Here is a search problem. For AlInO3 (R32), at which strain along [1-100] under uniaxial stress does the band gap come to 2.404 eV within 0.009 eV? The runs use WC in FLEUR MaX-R8.1. The atomic positions and cell shapes were taken from a relaxation with PBEsol. For this exercise, a calculation can be done at 0, +0.75, +1.5 and +2.25 %, but not in between or beyond these values.

Run one is at 0 % and yields 2.476 eV.

We began at one end of the range and got a value above the target. The search can only continue in one direction now. Trying +0.75 % gives 2.433 eV.

The last two runs define a straight line that meets the target at around +1.26 %. At +1.5 %, the closest setting, we get 2.388 eV.

The target of 2.404 eV lies between the results for +0.75 % and +1.5 %, which are neighbours among the available settings, but neither result is within the tolerance. The closest is +1.5 %, with 2.388 eV. A straight line between the two results would reach the target at about +1.23 %.

The runs described above are summarised below, from first to last.

```json
[
  {"strain (%)": 0, "band gap (eV)": 2.476},
  {"strain (%)": 0.75, "band gap (eV)": 2.433},
  {"strain (%)": 1.5, "band gap (eV)": 2.388}
]
```